# Finding the pressure at which NaF (rock salt) reaches a wanted elastic constant C11

At which pressure does the elastic constant C11 of NaF (rock salt) reach 118.1 GPa, within 3.0 GPa? We answer this with PBEsol calculations in Quantum ESPRESSO. Runs can be performed at 0, 1.5, 3, 4.5 and 6 GPa, but not at any intermediate setting.

The first calculation, at 0 GPa, yields 102.8 GPa. Our first choice was an extreme setting, and its result was too low. All remaining candidates therefore lie on one side, and 1.5 GPa comes next, with a result of 119.0 GPa. That result meets the target of 118.1 GPa within the tolerance, and we stop after two runs. Between the calculated points, a value of exactly 118.1 GPa corresponds to about 1.42 GPa.